**Finding the strain along [111] under uniaxial stress that gives MgSe (rock salt) a target band gap**

For MgSe (rock salt), we search for the strain along [111] under uniaxial stress that gives a band gap of 2.047 eV within 0.010 eV, using EV93 in VASP. All structures use geometries that r2SCAN relaxed beforehand. Runs exist only at the following settings: -3, -2, -1 and 0 %.

A first run at 0 % returns 2.115 eV. A value that is too high at the outermost setting leaves only one direction open. The search therefore tries -2 % next and obtains 1.974 eV. The last two runs, joined by a straight line, point to about -1.0 %. The closest available setting, -1 %, gives 2.046 eV. The result is close enough to the target, and no further run is needed.